The aim is to find which of 12 crystals of four elements has a density of 9.55 g/cm³, within 0.20 g/cm³. The density is calculated with PW91 in SIESTA, one candidate at a time.

Each candidate's mean atomic mass, which is already available, is given in the table below.

```
candidate          mean atomic mass (u)
YScPt2Bi2 (P-4m2)                157.00
LiReBiSb (I4/mmm)                130.97
ZrHf2C2N (P-3m1)                  81.04
ZrTiPb2O6 (P4mm)                  64.95
Hf2TiNbO8 (Cm)                    52.15
ScAlIn2O6 (Cm)                    39.76
Zr2HfTiO8 (C222)                  44.73
Mg2ZnCdO4 (P4mm)                  36.30
BaLa2TiO6 (R32)                   55.90
YScAl2N4 (Pm)                     30.48
NiPd3Si3Ge (Pm)                   66.85
Ta2NbWSe8 (P2/m)                 105.87
```

Earlier results for crystals of four elements show that those with a higher mean atomic mass mostly have a higher density. This trend guides the choice of the next candidate. Starting with Hf2TiNbO8, we obtain 6.18 g/cm³. To raise the value toward the target, we move to a higher mean atomic mass with Ta2NbWSe8, whose mean atomic mass is 105.87 u. Its result is 7.95 g/cm³. A straight line through the last two results puts the target at a mean atomic mass of about 154.43 u. Of the crystals left, YScPt2Bi2 comes nearest (157.00 u), and it gives 10.64 g/cm³. A straight line through the last two results puts the target at a mean atomic mass of about 136.28 u. Of the candidates left, LiReBiSb (130.97 u) comes nearest, and it gave 9.62 g/cm³. The result falls within the tolerance, so this crystal is the one sought, found after four runs.